## The effective electron mass across crystals that contain silicon and how to hit a target

To find which of 8 crystals that contain silicon has an effective electron mass of 0.29 mₑ within 0.02 mₑ, we run PBE calculations in the unnamed plane-wave code, one candidate at a time.

The table below summarizes what earlier calculations give for the band gap of each candidate.

| candidate | structure | band gap (eV) |
|---|---|---|
| SiGeN2O | P2_1 | 3.6 |
| Zn2SiGeAs4 | I-4 | 0.4 |
| Si7Ge2Sn | Cm | 0.3 |
| Zn4Si3GeN8 | P1 | 2.6 |
| HfSi4PbN8 | P1 | 0.9 |
| MgSi2SnO7 | C2 | 3.3 |
| ZrSi3O8 | P2/m | 1.3 |
| HfSiO4 | F-43m | 4.8 |

Earlier results for crystals that contain silicon show that those with a larger band gap mostly have a larger effective electron mass, which helps guide the choice here.

First up is MgSi2SnO7, which gives 0.45 mₑ.

Since the result is above the target, the next candidate should have a smaller band gap. We pick Zn4Si3GeN8 (2.6 eV), which gives 0.29 mₑ.

That settles it: this is the crystal the search set out to find.